At which strain along [010] under uniaxial stress does the uniaxial stress of Nb2VNi (Ama2) come to 3.0 GPa, within 0.3 GPa? This is determined below with PBEsol in the unnamed plane-wave code. The settings considered here are restricted to -1.6, -0.8, +0.8 and +1.6 %.

The search is begun at -1.6 %, where -3.4 GPa is found. It is known that more stretching needs more tensile stress. With the current value too low, the calculation was therefore repeated at -0.8 %, which yielded -1.7 GPa.

From a straight line through the two most recent results, the target is expected at about +1.41 %. The run is made at +1.6 %, the nearest available setting, and gives 3.2 GPa. The target is thus reached within the tolerance, and the search was completed after three runs.